Calculations with PBE, run in VASP, are used to find the biaxial strain in its plane that brings the band gap of InSe (single layer) to 0.65 eV, allowing 0.04 eV either way. The calculations can only be run at a fixed set of settings, however: 0, +1.2, +2.4 and +4.8 %.

We begin at 0 %, which yields 1.39 eV. The search began at an extreme setting, and the result came out too high. That leaves settings on one side only. Trying +1.2 % next gives 1.19 eV.

A straight line through the last two runs reaches the target at about +4.4 %. The nearest available setting is +4.8 %, which gives 0.65 eV. This falls within the tolerance of the target, and the search ends after three runs.

The full sequence of calculations, as described above, is set out in the table below.

```
strain (%),band gap (eV)
0,1.39
1.2,1.19
4.8,0.65
```